The mean nearest-neighbour distance of crystals that contain hydrogen: a search for a given value

Among 16 crystals that contain hydrogen, a crystal with a mean nearest-neighbour distance of 2.159 Å within 0.040 Å is sought. The candidates are calculated one after another with PW91 in SIESTA 5.4.2.

For all candidates the mean atomic mass is available beforehand, as given below.

| candidate | structure | mean atomic mass (u) |
|---|---|---|
| TiH | P4_2/mmc | 24.44 |
| SrGaSiH | P3m1 | 46.61 |
| VH2 | fluorite | 17.65 |
| GaH2F | P4/mmm | 22.68 |
| Cs4TaBiH12 | P-3m1 | 51.87 |
| ZnH2SO5 | P-1 | 19.94 |
| LuH2 | fluorite | 59.00 |
| Cs2AuPtH6 | Fm-3m | 66.39 |
| SrH2 | Pnma | 29.88 |
| Li4H3ClO3 | P2_1/m | 10.38 |
| TiH2 | fluorite | 16.63 |
| NbH2 | fluorite | 31.64 |
| ZnCuH4S2O10 | P-1 | 19.84 |
| CaGaGeH | P3m1 | 45.86 |
| CaH2 | Pnma | 14.03 |
| InH2F | P4/mmm | 33.96 |

Earlier results for crystals that contain hydrogen show that those with a higher mean atomic mass mostly have a larger mean nearest-neighbour distance. This trend was used to guide the choice of candidates.

For NbH2, the first crystal calculated, the mean nearest-neighbour distance comes out as 1.975 Å. This result is too low, so a crystal with a higher mean atomic mass is taken next: CaGaGeH, with a mean atomic mass of 45.86 u. It gives 2.111 Å. Linear estimation based on the previous two results points to a mean atomic mass of about 50.88 u. Accordingly, Cs4TaBiH12, with 51.87 u, is calculated next, giving 2.251 Å. A linear estimate from the two most recent results suggests a mean atomic mass of roughly 47.92 u. The closest candidate left is SrGaSiH, at 46.61 u, which yields 2.131 Å. The target of 2.159 Å is reached within the tolerance, and the search was completed after four runs with this crystal.